### Selecting a crystal by density among crystals of space group Pm that contain silicon

PBEsol calculations in Quantum ESPRESSO 7.5 are run one candidate at a time to find which of 11 crystals of space group Pm that contain silicon has a density of 8.22 g/cm³, within 0.20 g/cm³. For every candidate, the mean atomic mass is known in advance:

| candidate | mean atomic mass (u) |
|---|---|
| Ni2PdPtSi4 | 66.4 |
| HfTiW2Si4 | 88.3 |
| HfTi3Si4 | 54.3 |
| ZrHfSiGeO8 | 41.5 |
| ZrNbRu2Si2 | 73.7 |
| Ni3PtSi4 | 60.4 |
| ZrPt3Si3Ge | 104.2 |
| Pd2Pt2Si3Ge | 95.0 |
| CoNi3Si2Ge2 | 54.6 |
| Si3CN4 | 19.0 |
| W2Mo2Si5Ge3 | 76.5 |

The choice is guided by earlier results for crystals of space group Pm that contain silicon: those with a higher mean atomic mass mostly have a higher density.

The first candidate is HfTi3Si4, with a density of 5.98 g/cm³. Too low. Next comes W2Mo2Si5Ge3, whose mean atomic mass is higher at 76.5 u, and it gives 9.15 g/cm³. From a linear estimate through the last two results, the target lies near a mean atomic mass of 70.0 u. The closest remaining candidate is Ni2PdPtSi4, at 66.4 u, giving 8.33 g/cm³. This is within the tolerance of the target, so this crystal is the one sought.